The task is to find the thickness of a film with (100) faces at which Sc3CoC4 (Immm) has a density of states near the Fermi level of 0.68 states/eV per atom, to within 0.02 states/eV per atom. The calculations use r2SCAN in VASP. Calculations are available only at the following settings: 3.4, 5.1, 6.8 and 8.5 Å.

We begin at 3.4 Å, where the calculation gives 0.85 states/eV per atom. The search began at one boundary of the settings, where the value proved too high. Moving to the only side left, it tries 6.8 Å and finds 0.69 states/eV per atom. This is within the tolerance, so the search ends here.